Screening of crystals that contain titanium for a prescribed formation energy

This search determines which of 13 crystals that contain titanium reaches a formation energy of -0.4716 eV/atom within 0.1000 eV/atom. The formation energy is obtained with PBEsol in Quantum ESPRESSO, for one candidate per run.

Values of mean nearest-neighbour distance for all candidates are available from earlier calculations and are given in the table.

\begin{tabular}{lrr}
\hline
candidate & structure & mean nearest-neighbour distance (Å) \\
\hline
TiHgPd2 & Heusler & 2.749 \\
TiTaC & P3m1 & 2.135 \\
TiNbV2O8 & Immm & 1.945 \\
SrTi2PbO6 & Imm2 & 2.018 \\
Li5TiAs2N & P4/mmm & 2.192 \\
Zr2Ti5C3N4 & R3m & 2.153 \\
ZrHfTiPb3O9 & Pm & 2.062 \\
TiAlNiRu & P4mm & 2.553 \\
ZrHfTi4V2Si8 & Cmmm & 2.568 \\
TiWSi2Ge2 & F222 & 2.549 \\
Ca2TiSnO6 & P4mm & 2.024 \\
ZrTiO4 & Pmc2\_1 & 1.894 \\
BaCaTi2O6 & R3m & 2.016 \\
\hline
\end{tabular}

In earlier results for crystals that contain titanium, crystals with a larger mean nearest-neighbour distance mostly also had a higher formation energy, and this is used to direct the search. Run 1, TiNbV2O8: -2.6762 eV/atom. To raise the result, TiAlNiRu is chosen, whose mean nearest-neighbour distance is larger (2.553 Å). Its value is -0.6589 eV/atom. The two most recent results, on a straight line, reach the target at a mean nearest-neighbour distance of approximately 2.609 Å. Calculated next: ZrHfTi4V2Si8 (2.568 Å), with -0.5162 eV/atom. The value lies within the tolerance around the target of -0.4716 eV/atom, so this crystal is the one sought.